The question is at which biaxial strain in the (001) plane the mean nearest-neighbour distance of Si9Ge5 (C2) reaches 2.4392 Å, within 0.0010 Å. Calculations with GFN1-xTB in tblite answer it. No runs can be made at settings other than -0.8, 0, +0.8 and +1.6 %.

A first run at +0.8 % gives 2.4455 Å.

The current value is too high. It is known that stretching a crystal usually moves its atoms apart. The next setting is chosen on that basis. The run uses 0 %. It gives 2.4397 Å. The target of 2.4392 Å is met within the tolerance. The search stops here.